Search for a given density of states near the Fermi level among crystals that contain molybdenum

For 10 crystals that contain molybdenum, the density of states near the Fermi level is calculated successively with MS2 in VASP until one is found with a value of 0.17 states/eV per atom, within 0.02 states/eV per atom. The calculations rest on crystal structures obtained beforehand by relaxation with r2SCAN. The following table lists the candidates together with their mean atomic mass, which is already known.

\begin{tabular}{lrr}
\hline
candidate & structure & mean atomic mass (u) \\
\hline
ZrMoC2 & P4/mmm & 52.80 \\
ZrTiMo2Si4 & Pm & 55.42 \\
MoO2 & P4\_2/mnm & 42.65 \\
TiMoSi4 & Amm2 & 42.69 \\
WMoN2 & R-3m & 76.95 \\
Ti3W2MoSi3 & I4mm & 76.83 \\
Pd3W2MoSi3 & I4mm & 96.35 \\
TiMo3CN3 & P3m1 & 48.72 \\
W2MoSi3C3 & I4mm & 64.88 \\
W2Mo & Immm & 154.54 \\
\hline
\end{tabular}

The choice of candidates rests on earlier findings for crystals that contain molybdenum, according to which their mean atomic masses and densities of states near the Fermi level mostly increase together.

For W2Mo, the first candidate, the density of states near the Fermi level is found to be 0.73 states/eV per atom. This result is too high, so a crystal with a lower mean atomic mass is taken next: W2MoSi3C3, whose mean atomic mass is 64.88 u. It gives 0.38 states/eV per atom. Because this value is above the target, the next calculation concerns MoO2, whose mean atomic mass is lower, at 42.65 u. It returns 0.17 states/eV per atom. Accordingly, this is the crystal sought, and no further candidates need to be examined.